Search among crystals of space group Cc that contain sulfur for a target minimum direct gap

This search looked among 8 crystals of space group Cc that contain sulfur for one with a minimum direct gap of 2.125 eV, within 0.090 eV. Candidates were calculated one after another using HSE06@PBE in GPAW. Before these calculations, all structures were relaxed with PBEsol.

Each candidate's mean atomic mass was known beforehand, as listed here.

| candidate | mean atomic mass (u) |
|---|---|
| GaAgSeS | 72.16 |
| BaB2S4 | 41.03 |
| SiS2 | 30.74 |
| Cd4SiS6 | 60.92 |
| Zn4SiS6 | 43.81 |
| InAuS3 | 81.59 |
| GaAuS3 | 72.57 |
| Ga2SeS2 | 56.51 |

For crystals of space group Cc that contain sulfur, earlier results indicated that the minimum direct gap is mostly smaller where the mean atomic mass is higher. This was used to pick candidates.

The first candidate was Zn4SiS6, with a minimum direct gap of 2.739 eV. To bring the value down, a higher mean atomic mass was needed. Ga2SeS2, with a mean atomic mass of 56.51 u, came next and gave 2.064 eV. With this, the crystal matching 2.125 eV had been found, after two runs.